Our task is to find the pressure at which ScTa2AlO8 (P2) has a minimum direct gap of 6.734 eV, within 0.010 eV. Calculations with GLLB-SC, run in GPAW, will answer it. Before these calculations, the structures were relaxed with a different method, PBEsol. Only the settings 0, 4, 8 and 12 GPa are open to calculation, and no values in between can be tried.

Starting at 0 GPa, we find 6.486 eV. An extreme setting was used first, and it produced a value below what we want. The search can only go one way from there. The next run, with 4 GPa, gives 6.566 eV. A linear estimate from the last two runs puts the target near 12.4 GPa. The nearest setting we can use is 12 GPa, and it gives 6.733 eV. This result lies within the tolerance, which completes the search.